Which of 13 crystals of space group P4/nmm has a basal-plane product of resistivity and mean free path of 14.03 ×10⁻¹⁶ Ω m² within 0.40 ×10⁻¹⁶ Ω m²? The basal-plane product of resistivity and mean free path is calculated with PBEsol in the unnamed code, one candidate at a time.

Values of volume per atom for all candidates, taken from earlier calculations, are as follows.

| candidate | volume per atom (Å³) |
|---|---|
| InCu2 | 15.2 |
| NbWC | 12.9 |
| InCu | 17.6 |
| AgMo | 16.2 |
| IrRu | 13.7 |
| ZrTiGe | 17.9 |
| TaSiSb | 17.9 |
| NaZnGe | 19.9 |
| AlCu2 | 13.2 |
| TiCuMo | 14.2 |
| ZrRuN | 13.6 |
| TaV | 15.4 |
| NaMgGe | 23.3 |

The choice uses the trend found earlier for crystals of space group P4/nmm: a larger volume per atom mostly comes with a larger basal-plane product of resistivity and mean free path.

The first candidate, IrRu, gives 3.94 ×10⁻¹⁶ Ω m². Being too low, the result calls for a larger volume per atom. InCu, with 17.6 Å³, gives 6.90 ×10⁻¹⁶ Ω m². This is too low, so a crystal with a larger volume per atom follows: NaZnGe (19.9 Å³), which gives 12.70 ×10⁻¹⁶ Ω m². A larger volume per atom should raise the result, so NaMgGe (23.3 Å³) is calculated next, giving 14.01 ×10⁻¹⁶ Ω m². This result is within tolerance of the target, so this is the crystal sought.